The question for YCl3 (single layer) is at which biaxial strain in its plane its minimum direct gap reaches 5.008 eV, within 0.008 eV. We answer it with LDA (VWN) calculations in FLEUR MaX-R8.1. All structures used here come from an earlier relaxation with PBE. The settings available for runs are -1.5, -0.75, 0, +0.75 and +1.5 %, and only those.

At -1.5 %, the first result is 4.835 eV.
Run one was already at the end of the range, and the value was too low. That leaves one direction to go, so the next run used -0.75 %. Result: 4.886 eV.
A linear estimate from the last two points puts the target near +1.04 %, so we run the closest setting, +0.75 %, and get 4.977 eV.
A straight line through the last two runs reaches the target at about +1.26 %. The nearest available setting is +1.5 %, which gives 5.003 eV.
The search ends here, since this is within the tolerance. Total: four runs.